The aim is to find the pressure at which ZnGeSeS (P-6m2) has a mean nearest-neighbour distance of 2.393 Å, within 0.002 Å. The runs use rev-vdW-DF2 in VASP. Calculations are available only at 0, 1.5, 3 and 6 GPa.

At 0 GPa, the first result is 2.417 Å.

The result so far was too high. Since pressure usually brings the atoms closer together, the next run used 3 GPa. It gave 2.394 Å.

The result lies within the tolerance. No further runs were needed.